# Tuning the lattice parameter a of Hf2Ti3Mo3N8 (Pm) by pressure

We seek the pressure for which the lattice parameter a of Hf2Ti3Mo3N8 (Pm) equals 6.056 Å within 0.004 Å. The calculations are done with PBE using Quantum ESPRESSO 7.5. The set of possible settings was limited to 0, 5, 10 and 15 GPa.

A first calculation at 15 GPa returns 5.998 Å. The result so far is too low. It is known that pressure usually shortens the lattice parameters. The next run therefore uses 5 GPa. It gives 6.055 Å. The result falls within the tolerance. In total, the search took two runs.